**Finding the biaxial strain in its plane that gives BiIO (single layer) the wanted minimum direct gap**

This page tracks a search: what biaxial strain in its plane brings the minimum direct gap of BiIO (single layer) to 1.61 eV, to within 0.01 eV? The calculations use WC in FLEUR. A relaxation with r2SCAN provides the crystal structures for these calculations. Only 0, +0.75, +1.5 and +2.25 % are available as settings for the runs.

We begin with 0 %, which gives 1.84 eV. We begin at the edge of the range and get a value that is too high. This leaves one direction open, so we continue with +1.5 % and obtain 1.69 eV.

From the last two runs, a linear estimate gives about +2.30 %. The nearest setting we can use is +2.25 %, and it gives 1.61 eV. That is close enough to the target of 1.61 eV, and the search ends.